The task is to find the pressure at which YNbCS (R3m) has a mean nearest-neighbour distance of 2.356 Å, to within 0.001 Å. Calculations with PBEsol, performed in GPAW 26.7.0, provide the answer. Only the settings 0, 1.5, 3 and 6 GPa can be used in the calculations.

The run at 0 GPa serves as a starting point and gives 2.363 Å. The value obtained so far is too high. Since pressure usually brings the atoms closer together, the next run uses 1.5 GPa, which gives 2.356 Å. This agrees with the target of 2.356 Å within the tolerance, which concludes the search after two runs.